Tuning the density of Ti6AlSiC4 (P-6m2) through the biaxial strain in the (0001) plane

The aim is to find the biaxial strain in the (0001) plane at which Ti6AlSiC4 (P-6m2) has a density of 4.314 g/cm³, to within 0.008 g/cm³. The runs use MACE-MPA-0 in MACE 0.3.16. Keep in mind that runs are restricted to 0, +1, +2 and +3 %.

We start at 0 % and get 4.372 g/cm³. We are too high at the moment. Since stretching a crystal usually lowers its density, +2 % is the sensible next step. It comes out at 4.257 g/cm³. The linear estimate from the last two runs is about +1.0 %. The closest available setting is +1 %, and it gives 4.312 g/cm³. Close enough to the target of 4.314 g/cm³. The search ends after three runs.